The question addressed here is what biaxial strain in the (111) plane gives BaS (rock salt) a mean nearest-neighbour distance of 3.178 Å, to within 0.002 Å. Each step is a calculation with PBEsol, carried out in Quantum ESPRESSO. The available settings are limited to -1.5, -0.75, 0, +0.75 and +1.5 %.

The first run, at −0.75 %, gives 3.163 Å. The current value is too low, and stretching a crystal usually moves its atoms apart. The search therefore continued with +0.75 %, which produced 3.179 Å. This meets the target within the tolerance, and the search finished after two runs.